This search goes through 9 crystals that contain scandium, one at a time, until one shows an effective electron mass of 1.06 mₑ within 0.03 mₑ. Method: r2SCAN in the unnamed code.

From earlier calculations, minimum direct gap for each candidate is as follows.

| candidate | minimum direct gap (eV) |
|---|---|
| LuYSc8Ga2N12 (C2/m) | 0.705 |
| ScAl2Cu3O6 (C2/m) | 2.378 |
| ScPtSb (half-Heusler) | 1.068 |
| CuScO2 (R-3m) | 2.465 |
| Sc2AlInO6 (P-6m2) | 3.278 |
| ScTaO4 (Pmn2_1) | 4.755 |
| Y2ScInN4 (R3m) | 1.876 |
| Sc4AlN5 (C2/m) | 1.711 |
| ScAlO3 (R32) | 5.089 |

The choice follows earlier results for crystals that contain scandium: those with a larger minimum direct gap mostly have a larger effective electron mass as well.

1. First candidate: Sc4AlN5, with an effective electron mass of 0.30 mₑ.
2. Since the value is too low, Sc2AlInO6 is tried next for its larger minimum direct gap of 3.278 eV. It gives 0.60 mₑ.
3. That is below the target, so the next candidate should have a larger minimum direct gap: ScTaO4, whose minimum direct gap is 4.755 eV. It gives 0.91 mₑ.
4. To raise the result, the next crystal has a larger minimum direct gap: ScAlO3, at 5.089 eV. Its calculation gives 2.01 mₑ.

Search closed without a match. The results so far and the search rule put the wanted minimum direct gap between 4.755 eV and 5.089 eV, but no untried candidate falls in that range. Closest: ScTaO4, at 0.91 mₑ.